This search covers 12 crystals that contain ruthenium. The aim is a density of states near the Fermi level of 1.433 states/eV per atom, with a tolerance of 0.050 states/eV per atom, and the density of states near the Fermi level is computed with r2SCAN+rVV10 in the unnamed plane-wave code for one candidate at a time. We did not relax the structures with the same method. They had been relaxed with PBE before these calculations.

The following table lists the mean atomic mass of each candidate, known before the search.

```
candidate	structure	mean atomic mass (u)
CuAuPtRu	Pmm2	139
Co3RuSi4	R3	49
Ni3Ru	R-3m	69
NiPtRu2	C2/m	114
BaSrRu2O6	I-42m	52
PtRu3Si2Ge2	Amm2	87
ZrNiRuSi2	I-4m2	61
SrCaRu2O6	I-42m	43
Ru4SiGe	P-6m2	84
NiRu3	Cmc2_1	90
Mn3RuN	C2	56
SrRu2PbO6	I-42m	59
```

We let earlier results guide the search. For crystals that contain ruthenium, those with a higher mean atomic mass have mostly shown a higher density of states near the Fermi level.

A first run for Ru4SiGe yields 0.869 states/eV per atom. The target lies higher, so we went to a crystal with a higher mean atomic mass: NiPtRu2, at 114 u, which gives 1.421 states/eV per atom. This is within the tolerance, so this crystal is the one sought.